### Matching a target Fermi velocity within crystals with the half-Heusler structure

The search looks among 8 crystals with the half-Heusler structure for one with a Fermi velocity of 1.86 ×10⁵ m/s, to within 0.30 ×10⁵ m/s. Candidates are calculated one after the other with PBE in VASP. The crystal structures had been relaxed with PBEsol before these calculations.

Already available for all candidates is the mean atomic mass, listed here:

```
candidate  mean atomic mass (u)
TaNiSi                    89.24
MnNiSb                    78.46
CrNiSb                    77.48
VNiSi                     45.91
MnPtAs                   108.31
ZnNiSb                    81.94
NiPtSi                    93.95
VNiP                      46.87
```

Among crystals with the half-Heusler structure, a higher mean atomic mass has mostly gone with a higher Fermi velocity in earlier results, and the search uses this as a guide.

1. Starting with CrNiSb, the Fermi velocity comes out at 3.47 ×10⁵ m/s.
2. That is too high, so a crystal with a lower mean atomic mass comes next: VNiP, whose mean atomic mass is 46.87 u. It gives 1.81 ×10⁵ m/s.

Since the value is within the tolerance, this crystal is the answer, and no further crystals need to be checked.